# Tuning the mean nearest-neighbour distance of MgZn2Te3 (P3m1) by biaxial strain in the (11-20) plane

We searched for the biaxial strain in the (11-20) plane that brings the mean nearest-neighbour distance of MgZn2Te3 (P3m1) to 2.6900 Å within 0.0020 Å, calculating each setting with r2SCAN in VASP 6.6.1. The available runs are restricted to -1.6, -0.8, 0, +0.8 and +1.6 %, and intermediate settings were not computed.

Starting at -0.8 %, we obtain 2.6587 Å. The value so far is too low, and since stretching a crystal usually moves its atoms apart, the next run moved to 0 %, which gave 2.6701 Å. A straight line through the last two runs reaches the target at about +1.40 %. The nearest available setting is +1.6 %, which gives 2.6907 Å. This lies within the tolerance around the target of 2.6900 Å, so the search ends after three runs.